Out of 15 crystals of four elements, one is sought whose formation energy equals -3.036 eV/atom within 0.100 eV/atom. The formation energy is computed candidate by candidate with PBEsol in the unnamed plane-wave code. For each candidate the mean atomic mass is known in advance, as listed below.

```
candidate,structure,mean atomic mass (u)
KBaTa2O6,Fm-3m,63.4
MgHg4Te4Se,R3m,141.6
TiNb2WO8,Cm,45.5
Sc2Al2SiO8,C2/m,23.1
InAg2BS4,I-4,58.7
Al2Ga4As3P3,Pm,54.2
MnFe3Ni2Pt2,Pmmm,91.3
VCo2WSi2,Pmc2_1,68.1
LaYV2O6,P-3m1,42.6
AlGa3SbAs3,Pmm2,72.8
Zr3Al3Cu2Pt,P-62m,75.2
FePdSn2Pb2,C2,135.7
CoNiCu4Ag2,P4/nmm,73.4
Cu2GeTeS2,Imm2,65.2
Zr2AlRh4Sb,R-3m,92.9
```

In crystals of four elements, the formation energy has mostly increased with the mean atomic mass in earlier results. The search relies on this tendency when choosing candidates. TiNb2WO8 is calculated first. The result is -2.487 eV/atom. The value exceeds the target, so the search moves to a lower mean atomic mass. The next candidate, Sc2Al2SiO8, has 23.1 u. It yields -3.079 eV/atom. With this result the sought crystal is found. The search is complete.